We calculate the Debye temperature of 12 crystals that contain aluminium one after another, with MACE-MPA-0 in MACE 0.3.16, until one lands within 20.0 K of 333.9 K. Earlier calculations give the volume per atom of each candidate:

```
candidate,structure,volume per atom (Å³)
AlAgSiS4,I-4,22.4
Li3Al2GaO6,P31m,10.6
AlInIr6,P4/mmm,15.1
AlGaB2N4,P-42m,8.3
Sc5AlN6,P-3m1,11.0
Ba3LaTaAl3O12,Amm2,12.6
Al3AsP2,I-4m2,21.5
Al5CoPd3,Imm2,14.3
Hf2AlSi2,Immm,16.5
Al3B3SbP2N3,P31m,12.7
Ba2AlOsS6,Fm-3m,22.0
Al5SbAs4,I-4m2,24.5
```

Earlier results for crystals that contain aluminium show a trend: as the volume per atom grows, the Debye temperature mostly falls. This trend steers the choice of the next candidate. The search begins with Al3B3SbP2N3, whose Debye temperature is 548.2 K. The result exceeds the target. We move to a larger volume per atom and pick Hf2AlSi2 (16.5 Å³), which gives 406.6 K. That is too high, so the next candidate has a larger volume per atom: Al3AsP2, at 21.5 Å³. It gives 463.4 K. Contrary to the guide, the result for Al3AsP2 drifts from the target. The volume per atom is only part of the picture. Since the value is too high, we choose Al5SbAs4, whose volume per atom is larger at 24.5 Å³. Its result is 331.9 K. The value falls within the tolerance, which makes this the crystal the search looks for.